The strain normal to the plane of YSc4N5 (R-3m) depends on the biaxial strain in the (10-10) plane. We look for the biaxial strain in the (10-10) plane at which it equals 0.58 %, within 0.08 %. All runs use PBEsol in Quantum ESPRESSO 7.5. The allowed settings are -1.6, -0.8, +0.8 and +1.6 %, and no others.

The first run is at -1.6 %. It gives 0.82 %. We have a value that is too high. It is known that a crystal that is stretched in a plane usually gets thinner across it. That points the search toward +0.8 %. With +0.8 % we obtain -0.39 %.

A linear estimate from the last two runs gives about -1.12 %. The nearest setting we can use is -0.8 %. There the value is 0.40 %. No available setting meets the tolerance. The target 0.58 % falls between the results for -1.6 % and -0.8 %, which are neighbours. We report -0.8 % as the closest, giving 0.40 %. Linear interpolation puts the target near -1.14 %.